Searching films that contain nitrogen for a given ionisation energy

Find which of 11 films that contain nitrogen has an ionisation energy within 0.05 eV of 6.67 eV. Each candidate is calculated in turn, using HSE06@PBE in GPAW. The geometries used here come from relaxations with PBEsol. The following table lists the band gap for each candidate, taken from earlier calculations.

| candidate | crystal structure | film | band gap (eV) |
|---|---|---|---|
| AlGaPN(010) | Cm | 7.0 Å | 1.8 |
| AlB3N4(11-20) | P3m1 | 5.4 Å | 3.7 |
| Ca3BN3(110) | P4/mmm | 7.5 Å | 1.8 |
| AlIn5N6(10-10) | P31m | 15.6 Å | 1.4 |
| Al3Ga2P4N(010) | Cm | 3.7 Å | 3.1 |
| Al5Ga3In2N10(11-20) | – | 8 Å, In at the surface | 2.5 |
| MgGeN2(11-20) | R-3m | 8.9 Å | 1.8 |
| CsCNO(100) | Pnma | 7.8 Å | 5.6 |
| AlGaInN3(010) | Cm | 6.5 Å | 2.3 |
| Ga2AsN(010) | Cm | 10.7 Å | 2.1 |
| CaMgC2N4(010) | C2/m | 8.6 Å | 4.1 |

In earlier results for films that contain nitrogen, the band gap and ionisation energy mostly rise together, a larger band gap going with a higher ionisation energy. This shapes the choice.

Candidate 1 is Al5Ga3In2N10(11-20), with an ionisation energy of 6.02 eV.

The result is too low, so a crystal with a larger band gap comes next: AlB3N4(11-20), with a band gap of 3.7 eV. It gives 6.38 eV.

The value is too low. Moving to a larger band gap, CaMgC2N4(010) (4.1 eV) gives 5.43 eV.

For CaMgC2N4(010) the value moved the wrong way, so the band gap is clearly not the only factor. The search carries on. Since the value falls short of the target, we choose a larger band gap: CsCNO(100) (5.6 eV), which gives 6.67 eV.

The result agrees with the target of 6.67 eV within the tolerance, so this is the crystal sought.